Identifying, among crystals that contain molybdenum, a crystal with the required longitudinal speed of sound

The question is which of 14 crystals that contain molybdenum has a longitudinal speed of sound of 5.26 km/s, to within 0.10 km/s. The longitudinal speed of sound is calculated for one candidate at a time with UPET 0.3.1 at the PET-OMat-S level.

The table below gives the mean atomic mass of each candidate, which is known in advance.

| candidate | mean atomic mass (u) |
|---|---|
| FeCoPtMo (P4/nmm) | 101.45 |
| VMoN2 (R-3m) | 43.73 |
| NaCrMoS4 (P2/m) | 42.74 |
| CoNiMo (P3m1) | 71.19 |
| VMo3N2 (C2/m) | 61.13 |
| NbMoSi (P-62m) | 72.31 |
| Ru5Mo3 (Pmm2) | 99.15 |
| HfMoN2 (P-6) | 75.61 |
| TaNb4W8Mo (Amm2) | 151.37 |
| TaAl2W3Mo2 (C2) | 122.29 |
| HfMoCN (P3m1) | 75.11 |
| Ta2W3MoC6 (Cm) | 90.12 |
| WMo2Si6 (C222) | 60.47 |
| LaVMo2 (P2/m) | 95.44 |

Earlier results for crystals that contain molybdenum show that those with a higher mean atomic mass mostly have a lower longitudinal speed of sound, and this guides the choice of candidate.

The calculation for VMoN2, the first candidate, yields 7.34 km/s.

To lower the result, a candidate with a higher mean atomic mass is needed, and Ru5Mo3 (99.15 u) is calculated next, giving 6.06 km/s.

A straight line through the last two results puts the target at a mean atomic mass of about 133.79 u. Of the remaining candidates, TaAl2W3Mo2 comes nearest (122.29 u), and it gives 5.27 km/s.

This is the crystal that was sought, and the search ends after three runs.